## Search over pressure for a target volume per atom of Ca2Ge (P6_3/mmc)

I wanted to know at which pressure the volume per atom of Ca2Ge (P6_3/mmc) reaches 26.341 Å³, within 0.200 Å³. I answered this with calculations using PET-MAD-S 1.6 in UPET. Calculations are possible at 0, 2, 4 and 8 GPa only, and at no other setting.

At 8 GPa, the first run gives 22.697 Å³. The current value is too low. From physics, pressure lowers the volume per atom. The next setting is therefore 2 GPa, and there the value is 25.191 Å³.

A straight line through the two latest runs points to about -0.8 GPa. The nearest available setting is 0 GPa, where I obtained 26.324 Å³. I accepted this value, since it lies within the tolerance, and made no further runs.